# Which of the crystals that contain sodium has the wanted band gap

Among 10 crystals that contain sodium, I looked for one with a band gap of 1.21 eV, within 0.08 eV. I calculated the band gap with AM05 in Quantum ESPRESSO, one candidate at a time. The geometries were relaxed with r2SCAN in a separate step before I ran these calculations.

Here are the candidates with their mean atomic mass, which I had before the search.

| candidate | mean atomic mass (u) |
|---|---|
| NaScHfTiO6 (F-43m) | 39 |
| NaAgO (half-Heusler) | 49 |
| K2NaTaNb2O9 (Pm) | 41 |
| Na3YF6 (Fm-3m) | 27 |
| NaCu4Se3S (P3m1) | 61 |
| Na3BN2 (P2_1/c) | 18 |
| NaAgO (I4/mmm) | 49 |
| NaCu4S4 (P-3m1) | 45 |
| NaCu4SeS3 (P3m1) | 50 |
| NaSn2As2 (R-3m) | 82 |

The choice of candidates follows earlier results for crystals that contain sodium: there, those whose mean atomic mass is higher mostly have a band gap that is smaller. First I calculated NaSn2As2 and got 0.00 eV. The result was below the target, so the next run was NaCu4Se3S, with its lower mean atomic mass of 61 u. It gave 0.00 eV. Since the result was too low, the next candidate needed a lower mean atomic mass. I chose NaAgO (half-Heusler), with 49 u, and got 0.00 eV. The value lies below the target, so I went on to NaScHfTiO6, whose mean atomic mass is lower (39 u). It gave 1.17 eV. Since this result is within the tolerance, I stopped here. This is the crystal the search was for.